**A target band gap among crystals that contain hafnium**

The candidates are 12 crystals that contain hafnium. The goal is a band gap of 6.20 eV, within 0.20 eV. Each candidate is calculated separately with HSE06+D3(BJ) in the unnamed plane-wave code. PBEsol was used for an earlier relaxation of the crystal structures. The mean atomic mass of every candidate is already known and is listed below.

```
candidate	structure	mean atomic mass (u)
HfTiO4	P-42_1m	48.4
BaCaHfSnO6	I-4	57.1
HfSiO4	F-43m	45.1
ZrHfO4	P-42_1m	55.6
HfMoO5	Pmc2_1	50.6
HfGeO4	P-42_1m	52.5
HfBeSi	P6_3/mmc	71.9
ZrHfSiGeO8	I-4	41.5
HfTiO4	P-4m2	48.4
BaCaHf2O6	I-42m	63.0
HfWO5	Pmc2_1	63.2
ZrHfGe2O8	I-4	45.2
```

Earlier results for crystals that contain hafnium show that those with a higher mean atomic mass mostly have a smaller band gap. This guides the choice of candidates.

Candidate one is ZrHfO4. It yields 5.48 eV. The result lies below the target. The search moves to a lower mean atomic mass. The next candidate is HfGeO4, with 52.5 u. It yields 4.39 eV. The result for HfGeO4 does not follow the rule of thumb. It lies further from the target. Other factors besides the mean atomic mass matter. Since the value is too low, the next crystal needs a lower mean atomic mass. HfSiO4 has a mean atomic mass of 45.1 u. Its calculated value is 6.32 eV. This crystal meets the tolerance. The search among candidates is complete.